# Finding the biaxial strain in the (0001) plane that gives HfSnSe2S2 (P3m1) a target minimum direct gap

This brief looks for the biaxial strain in the (0001) plane at which HfSnSe2S2 (P3m1) has a minimum direct gap of 1.254 eV, to within 0.010 eV. The calculations use PBE+D3(BJ) and are run with the unnamed code. For reference, the available settings are -3, -1.5, 0, +1.5 and +3 %, and no others.

The first run, at +1.5 %, gives 1.294 eV. This is too high. One run does not show which way to go, so a second run is made at +3 %. It gives 1.313 eV.

The last two points define a straight line that meets the target at about -1.7 %. At -1.5 %, the closest available setting, the value is 1.132 eV. The results at -1.5 % and +1.5 % fall on either side of the target. A run at 0 %, in between, gives 1.224 eV. The search ends without a match. The target of 1.254 eV lies between the results for 0 % and +1.5 %, two neighbouring settings, but neither is within the tolerance. The closest is 0 %, with 1.224 eV. A straight line between the two results reaches the target at about +0.6 %.

Below, the runs described in this text are set out in the order they were done.

```
strain (%)  minimum direct gap (eV)
1.5                           1.294
3                             1.313
-1.5                          1.132
0                             1.224
```